Searching crystals that contain aluminium for a crystal with the wanted longitudinal speed of sound

I search 14 crystals that contain aluminium for a longitudinal speed of sound of 4.13 km/s, within 0.10 km/s. Each candidate gets its own MACE-MPA-0+D3(BJ) calculation in MACE 0.3.16.

The mean nearest-neighbour distance of each candidate is known from earlier calculations and appears in the table below.

```
candidate           mean nearest-neighbour distance (Å)
YAlGa2O6 (R3)                                    1.9499
ScAlIn2N4 (P-42m)                                1.9985
LaLu5ScAlO12 (Cm)                                2.0340
Sc2AlGaO6 (R-3)                                  1.9394
AlIn5WO12 (P1)                                   1.9877
Al3GaSe6 (R3)                                    2.5001
Sc2AlInO6 (R3)                                   1.9837
ScAl5N6 (R32)                                    1.9085
Al4Ga4PN7 (Cm)                                   1.9312
Al4GaP5 (Imm2)                                   2.3564
AlGaCu2Te2Se2 (C2)                               2.4599
AlGaInAs3 (P3m1)                                 2.4791
LaAlSi2O7 (C2)                                   1.7159
AlGaIn2O6 (P-3m1)                                1.9699
```

The choice follows a trend from earlier results for crystals that contain aluminium: a larger mean nearest-neighbour distance mostly comes with a lower longitudinal speed of sound.

For ScAlIn2N4, the first candidate, the longitudinal speed of sound comes out at 6.11 km/s. Since the result lies above the target, I pick AlGaCu2Te2Se2, whose mean nearest-neighbour distance is larger at 2.4599 Å. It gives 4.06 km/s. That is within the tolerance, so this is the crystal the search was for.